The task is to find, among 12 crystals of space group P-3m1, one whose minimum direct gap is 1.40 eV to within 0.10 eV. Each candidate is calculated separately with MS2 in GPAW. Before these calculations, the structures had been relaxed with PBEsol.

Below, each candidate is listed with its mean atomic mass, which is known beforehand.

```
candidate  mean atomic mass (u)
RbAu3Se2                 139.05
ScGaCu2O4                 38.22
Y2O3                      45.16
NaLi2H3                    6.65
Sc2O3                     27.58
CsAu3Se2                 146.96
KAu3Se2                  131.32
SiGe                      50.36
Na3LiS4                   25.52
LuGa2InO6                 52.52
GaInCu2O4                 46.95
AlGaCu2O4                 35.97
```

For crystals of space group P-3m1, earlier results show that mean atomic mass and minimum direct gap mostly move in opposite directions: a higher mean atomic mass usually means a smaller minimum direct gap. The choice follows from this. First, Sc2O3 is calculated. The result is 4.41 eV. The value exceeds the target, which points to a crystal with a higher mean atomic mass. KAu3Se2 has 131.32 u, and its calculation gives 1.49 eV. This crystal meets the target of 1.40 eV within the tolerance, so it is the one we wanted.